Worked example: which of the crystals that contain aluminium has the wanted shear modulus

The task is to find, among 11 crystals that contain aluminium, a crystal with a shear modulus of 105.01 GPa, within 3.00 GPa. The shear modulus is computed for one candidate after another, using PET-OMat-S in UPET.

Earlier calculations provide one number per candidate, the formation energy. The table shows them.

| candidate | structure | formation energy (eV/atom) |
|---|---|---|
| Al2NiAu | P3m1 | -0.167 |
| Al2Cu2Pt | C2/m | -0.510 |
| NbAl2Ru3 | Cmmm | -0.607 |
| Al6CoNi2 | P-31m | -0.274 |
| Al3Mo5 | I4/mcm | -0.121 |
| Al6As5P | P31m | -0.501 |
| LuMgAl3In3 | P-4m2 | -0.113 |
| Al3GaIn2As6 | P3m1 | -0.344 |
| Al6Sb2As3P | Pm | -0.353 |
| Zr3Hf3AlSn | R3 | -0.241 |
| Al5Ga6InSb9As3 | Cm | -0.189 |

We can use a trend found in earlier results for crystals that contain aluminium. In these crystals, the shear modulus is mostly lower where the formation energy is higher. That guides our choice.

Step 1: calculate Zr3Hf3AlSn. The result is 44.73 GPa. The result falls short of the target. The next candidate should have a lower formation energy. We take NbAl2Ru3, whose formation energy is -0.607 eV/atom, and obtain 104.06 GPa. This lies within the tolerance. The search therefore stops at this crystal.